Sought: one of 13 crystals that contain aluminium with a Debye temperature of 891.06 K, within 20.00 K. Candidates are calculated one at a time with MACE-MPA-0 in MACE. For each candidate, the mean nearest-neighbour distance from earlier calculations is:

```
candidate            mean nearest-neighbour distance (Å)
AlCu5Hg2 (I4/mmm)                                  2.603
Zr3Al3Cu2Rh (P-62m)                                2.627
TaAl6W (C2/m)                                      2.631
AlCoCu (I4mm)                                      2.454
Al4SbAs2P (Pmm2)                                   2.469
ScAlCu2O4 (C2/m)                                   1.895
AlB5O (C2/m)                                       1.638
AlGaSbP (P222_1)                                   2.474
TaAl2Rh (P4/mmm)                                   2.755
AlGaCu2O4 (C2/m)                                   1.898
AlGaInSb3 (Cm)                                     2.712
Ga3AlN4 (R-3m)                                     2.100
NbAlO4 (Pmma)                                      1.916
```

For crystals that contain aluminium, earlier results link a larger mean nearest-neighbour distance to a lower Debye temperature in most cases. The choice follows this rule. The search starts with Al4SbAs2P, which gives 357.98 K. The value lies below the target, so ScAlCu2O4 is chosen for its smaller mean nearest-neighbour distance, 1.895 Å. It yields 523.07 K. The result lies below the target, so AlB5O is tried next, as its mean nearest-neighbour distance is smaller (1.638 Å). It gives 903.95 K. The result is within the tolerance. This crystal is the one sought, found after three runs.